The task is to identify, among 9 hafnium vacancies, one with a defect formation energy of 2.21 eV within 0.50 eV. Calculations with PBEsol in VASP are carried out for one candidate at a time.

The table below records the outward shift of the neighbours of the candidates, taken from earlier calculations.

| candidate | crystal structure | defect | mean outward shift of neighbours (Å) |
|---|---|---|---|
| Mg2Hf3O8 | P6_3mc | Hf vacancy, cell of 25 atoms | 0.28 |
| HfTaSi2 | P4/mmm | Hf vacancy, cell of 31 atoms | -0.20 |
| Hf3TiO8 | I-42m | Hf vacancy (8-fold site), cell of 23 atoms | 0.21 |
| Hf5CN4 | R-3m | Hf vacancy (site 2 of 3), cell of 29 atoms | 0.07 |
| Hf2TiC2N | I4mm | Hf vacancy (next to 5 C and 1 N), cell of 29 atoms | 0.06 |
| SrHfN2 | R-3m | Hf vacancy, cell of 27 atoms | 0.29 |
| SrHfSb2Te2 | Pmm2 | Hf vacancy, −0.75% biaxial strain in the (100) plane, cell of 23 atoms | 0.02 |
| Hf3NbO8 | Pmm2 | Hf vacancy (site 1 of 2), cell of 23 atoms | 0.16 |
| Zr3Hf | P-6m2 | Hf vacancy, cell of 35 atoms | -0.02 |

For hafnium vacancies, a larger outward shift of the neighbours has mostly been accompanied by a higher defect formation energy in earlier results. This relation is used to direct the search.

The search started from the Hf vacancy in Hf2TiC2N, for which the calculated defect formation energy is 7.79 eV.

Because the result is too high, a candidate with a smaller outward shift of the neighbours followed, namely the Hf vacancy in Zr3Hf with -0.02 Å. The calculated value is 2.33 eV.

The result matches the target of 2.21 eV, so this is the crystal that was looked for.